Task: find the biaxial strain in the (0001) plane at which the density of states near the Fermi level of Ti3Co3Si2Ge (P-6) reached 0.849 states/eV per atom, within 0.006 states/eV per atom. Calculations were run with PBE in Quantum ESPRESSO. Only the settings -2, -1, 0, +1 and +2 % were available for runs.

The series began at 0 %, with a result of 0.792 states/eV per atom. Too low. With only one point the direction was not known, so a second run followed at +2 %, giving 0.850 states/eV per atom. The result lay within the tolerance, so the search stopped there.